**Matching a required density within a set of crystals of space group P3m1**

Among 13 crystals of space group P3m1, a crystal with a density of 5.962 g/cm³, within 0.100 g/cm³, was sought. Candidates were calculated one after another using rev-vdW-DF2 in CP2K 2026.2.

For each candidate, the mean atomic mass was known beforehand:

```
candidate    mean atomic mass (u)
WMoTe2S2                     99.9
B2AsN                        27.6
Ta2WMoS8                     74.8
GaGe2SbS5                    55.2
HfReTe2S2                   114.0
Si4Ge3Sn2C3                  50.3
HfMoTeS3                     83.0
WSnSe4                      103.1
AuBiS2                      117.5
TiSnSe2S2                    64.8
MoSeS                        69.0
LaYO3                        55.2
Nb4Se3S5                     64.1
```

Among crystals of space group P3m1, a higher mean atomic mass had mostly gone with a higher density in earlier results, and the choice was guided by this.

1. The first candidate was Nb4Se3S5, with a density of 5.197 g/cm³.
2. Since the last result fell short of the target, HfMoTeS3 was tried next, as its mean atomic mass of 83.0 u was higher. It gave 6.414 g/cm³.
3. A straight line through the last two results gave about 76.0 u for the mean atomic mass at the target. The candidate left closest to this was Ta2WMoS8, at 74.8 u, and it gave 6.696 g/cm³.
4. Against the rule of thumb, the value for Ta2WMoS8 lay further from the target, so mean atomic mass was not all that counted. More candidates followed. Being too high, the value called for a crystal with a lower mean atomic mass. TiSnSe2S2, at 64.8 u, was chosen and gave 4.672 g/cm³.
5. The last two results, joined by a straight line, suggested a mean atomic mass of about 71.2 u. The next run was therefore for MoSeS, at 69.0 u, and gave 5.921 g/cm³.

Its result lay close enough to the target of 5.962 g/cm³, so this was the crystal that was looked for.